**Tuning TaVS5 (I4mm) to a target change in volume per atom by way of the pressure**

For TaVS5 (I4mm), the pressure is varied until the change in volume per atom is -2.7 % within 0.6 %. Each run is a PBEsol calculation in Quantum ESPRESSO 7.5. Runs are possible only at 1.5, 3, 4.5 and 6 GPa.

The first run, at 4.5 GPa, gives -8.5 %. Too low. With one point the direction is unknown, so the next run is at 3 GPa, giving -5.3 %. A straight line through the last two runs reaches the target at about 1.8 GPa. The nearest available setting is 1.5 GPa, which gives -2.7 %. The search ends with this run, as the result lies within the tolerance.

Runs described so far, listed in the order made:

| pressure (GPa) | change in volume (%) |
|---|---|
| 4.5 | -8.5 |
| 3 | -5.3 |
| 1.5 | -2.7 |